### The elastic constant C11 as a criterion for choosing among crystals of space group R3 that contain oxygen

Among 10 crystals of space group R3 that contain oxygen, one with an elastic constant C11 of 230.2 GPa, within 5.0 GPa, is wanted. Calculations with MACE-MPA-0 in MACE treat one candidate at a time.

The following table gives the mean nearest-neighbour distance of the candidates. The values come from earlier calculations.

```
candidate       mean nearest-neighbour distance (Å)
AlInSn2O6                                     2.025
La5YO9                                        2.383
Sc2TiSbO6                                     2.043
FeRuBi2O6                                     2.112
AlCuSn2O6                                     1.996
YAlGaBiO6                                     2.022
MgZnCd2Sn4O12                                 2.089
Zr2FeCuO6                                     2.070
Mg2Zn2Ge3SnO12                                1.950
LaAl3O6                                       1.946
```

Among crystals of space group R3 that contain oxygen, a larger mean nearest-neighbour distance has in earlier results mostly gone together with a lower elastic constant C11. The search draws on this tendency. The search starts with FeRuBi2O6. The result is 172.9 GPa. Since the value is too low, the next candidate should have a smaller mean nearest-neighbour distance. For AlCuSn2O6 (1.996 Å), the result is 294.9 GPa. The last two results define a straight line. It reaches the target at a mean nearest-neighbour distance of roughly 2.058 Å, so Zr2FeCuO6, at 2.070 Å, is next. Its value is 263.0 GPa. The value lies above the target. A larger mean nearest-neighbour distance is called for, and MgZnCd2Sn4O12, at 2.089 Å, gives 253.9 GPa. The search ends without a match. On the results so far and the rule that guided the search, the wanted crystal should have a mean nearest-neighbour distance between 2.089 Å and 2.112 Å. None of the untried candidates lies in that range. The closest result was that of MgZnCd2Sn4O12, at 253.9 GPa.